We are looking among 15 films with (11-20) faces for one with a surface energy of 0.513 J/m², to within 0.040 J/m². Each candidate is calculated separately with PET-OMat-S in UPET. Earlier calculations give the mean nearest-neighbour distance for each candidate, as listed below.

```
candidate,crystal structure,film,mean nearest-neighbour distance (Å)
AlGaInAs3(11-20),P3m1,4.1 Å,2.46
CoTe(11-20),NiAs type,3.9 Å,2.51
GaInAsN(11-20),R3m,5.7 Å,2.10
Al3Ga2Sb2As3(11-20),R3m,8.3 Å,2.53
Al2GaIn2P5(11-20),R3m,8.0 Å,2.39
AlGaIn2P4(11-20),P3m1,6.1 Å,2.42
CoCuSi4(11-20),R-3m,5.8 Å,2.33
Li3AgPCl(11-20),R3m,3.5 Å,2.37
Mg2AsI(11-20),P3m1,4.1 Å,2.75
CaGa2(11-20),P6_3/mmc,4.5 Å,2.76
CoCuSn2(11-20),P-3m1,4.0 Å,2.52
Al3In2SbAs4(11-20),R3m,8.5 Å,2.52
Si2GeC(11-20),P3m1,7.1 Å,2.00
AlIn4Sb5(11-20),R3m,4.6 Å,2.78
ScB2(11-20),P6/mmm,10.9 Å,1.99
```

To pick candidates we lean on earlier results for films with (11-20) faces: those with a larger mean nearest-neighbour distance mostly have a lower surface energy.

For Si2GeC(11-20), the first candidate, the surface energy is 0.846 J/m². That is too high, so next we take a crystal with a larger mean nearest-neighbour distance: CoCuSi4(11-20), whose mean nearest-neighbour distance is 2.33 Å. It gives 1.214 J/m². The result for CoCuSi4(11-20) moved away from the target, against the rule of thumb, so the mean nearest-neighbour distance is not all that counts. We carry on with the search. To bring the value down we choose a larger mean nearest-neighbour distance: Al3Ga2Sb2As3(11-20) has 2.53 Å and gives 0.507 J/m². That meets the target of 0.513 J/m² within the tolerance, and the search stops here.